To settle which biaxial strain in the (0001) plane yields a volume per atom of 22.97 Å³ for NbMoTe2Se2 (P-6m2), within 0.05 Å³, a series of rev-vdW-DF2 calculations was run in VASP. Runs are available at -2, -1, 0, +1 and +2 % and at no other settings.

The search begins at 0 %, where the result is 23.34 Å³.
It is known that stretching a crystal usually gives it more volume. Since the value found so far is too high, the search shifts accordingly to -1 %, where the result is 23.06 Å³.
Heading the right way but not yet far enough, the search pushes on to -2 %, where the result is 22.83 Å³.
In the end no setting hits the mark. The neighbouring settings -2 % and -1 % give results that bracket the target of 22.97 Å³, yet neither falls within the tolerance. The closer of the two is -1 %, at 23.06 Å³, and a straight line between the two results would reach the target at roughly -1.4 %.